Runs with PBE in VASP 6.6.1 are used to find the strain along [0001] under uniaxial stress that brings the minimum optical phonon frequency of AlCu (WC type) to 171 cm⁻¹, within 1 cm⁻¹. Calculations are available only at -2.25, -1.5, -0.75 and 0 %.

Starting at −2.25 %, the value is 184 cm⁻¹. At the first setting, which lies at one end of those available, the value is too high. It follows that the next candidate is −0.75 %. This run gives 175 cm⁻¹.

A linear estimate from the last two runs puts the target near −0.08 %. The closest available setting is 0 %, which gives 171 cm⁻¹. This is within the tolerance, so the search ends after three runs.